### Screening indium-doped crystals by change in volume per atom

We have been working through 9 indium-doped crystals to find one with a change in volume per atom of 2.88 %, within 0.10 %, by calculating the change in volume per atom of each candidate in turn with r2SCAN in the unnamed code.

The distance to the site's neighbours of each candidate is known from earlier calculations and is listed in the table below.

| candidate | crystal structure | defect | mean distance to neighbours (Å) |
|---|---|---|---|
| MgSe | rock salt | In-doped, cell of 54 atoms | 2.82 |
| Si3GeO8 | P2/m | In-doped, cell of 48 atoms | 2.05 |
| GaAs | wurtzite | In-doped, cell of 36 atoms | 2.60 |
| BN | wurtzite | In-doped, cell of 72 atoms | 1.92 |
| Li2MgCdAg4 | R-3m | In-doped, cell of 32 atoms | 2.84 |
| MgWO4 | P2/c | In-doped, cell of 24 atoms | 2.16 |
| NiSi | P2_13 | In-doped, cell of 32 atoms | 2.56 |
| Sr2Cu3O5 | Cmmm | In-doped, cell of 40 atoms | 2.07 |
| ZnCdO2 | P3m1 | In-doped, cell of 48 atoms | 2.08 |

Among indium-doped crystals, a larger distance to the site's neighbours has generally gone together with a smaller change in volume per atom in earlier results, so the search was steered accordingly.

For In-doped Li2MgCdAg4, the first candidate, the change in volume per atom turned out to be 0.27 %. The result was too low. We therefore chose a candidate with a smaller distance to the site's neighbours, In-doped MgWO4 with 2.16 Å, and obtained 2.93 %. With this result the sought crystal had been found, and no further candidates were examined.